My goal was a uniaxial stress of -0.472 GPa for Ba2I2O (Cmmm), within 0.040 GPa, by adjusting the strain along [010] under uniaxial stress. I did the calculations in Quantum ESPRESSO 7.5 at the PBE level. The settings available to me are -2, -1, +1 and +2 %, and nothing in between.

The first calculation was at +2 %. It came out at 0.400 GPa. The last result was too high, and since more stretching needs more tensile stress, +1 % was the sensible next setting. That run gave 0.208 GPa. From a linear estimate based on the last two results, the target should lie near -2.5 %. I ran the closest available setting, -2 %, and got -0.471 GPa. This meets the target of -0.472 GPa within the tolerance, and I ended the search after three runs.